### Screening crystals of space group I4mm that contain palladium for a chosen mean nearest-neighbour distance

This search covers 17 crystals of space group I4mm that contain palladium. The target is a mean nearest-neighbour distance of 2.5693 Å, within 0.0200 Å, and each candidate gets its own PBE run in VASP 6.6.1. Each candidate's mean atomic mass is given here:

```
candidate        mean atomic mass (u)
LaInPdO4                         60.6
Ba2Pd4SbAsP2                     95.9
YTlPdO4                          66.2
CoNiPd                           74.7
Sr4Pd8BiSbAs4P2                  94.7
MnFePd                           72.4
YScPdO4                          43.5
SrPd2SbAs                        99.4
NiPdRuSi6                        48.3
CoPdRuSi6                        48.3
Fe2Co2Pd3                        78.4
PdPt3Si4                        100.5
YInPdO4                          53.4
YAlPdO4                          40.9
PrInPdO4                         60.9
LaAl3Pd                          65.3
Fe2Co6Ni6PdPt                    69.9
```

For crystals of space group I4mm that contain palladium, those with a higher mean atomic mass mostly have a larger mean nearest-neighbour distance. We use this to choose the next candidate.

First candidate: Ba2Pd4SbAsP2, with 2.6814 Å.

Above target. Sr4Pd8BiSbAs4P2 has a lower mean atomic mass, 94.7 u, and gives 2.7054 Å.

Sr4Pd8BiSbAs4P2 goes the wrong way, against the rule of thumb. The mean atomic mass alone does not decide the result. Since the result is too high, the next candidate has a lower mean atomic mass: Fe2Co2Pd3, at 78.4 u, giving 2.5583 Å.

This crystal fits, and the search is done after three runs.